We want the volume per atom of MgZn3O4 (P3m1) to be 12.16 Å³, within 0.02 Å³. The question is which biaxial strain in the (0001) plane gives this. Calculations with PET-OMat-S in UPET answer it. A calculation is possible at -1.6, -0.8, 0, +0.8 and +1.6 %, but at no other setting.

The first run is at 0 %. It gives 12.36 Å³. The value so far is too high. We know that stretching a crystal usually gives it more volume. So the next setting is -0.8 %, on the side this points to. It gives 12.26 Å³.

Draw a straight line through the last two results. It meets the target near -1.60 %. We run at -1.6 %, the closest setting. The result is 12.15 Å³. With 12.15 Å³, the run at -1.6 % meets the target. The search is over after three runs.

The table below lists all runs described above, in the order in which they were made.

| strain (%) | volume per atom (Å³) |
|---|---|
| 0 | 12.36 |
| -0.8 | 12.26 |
| -1.6 | 12.15 |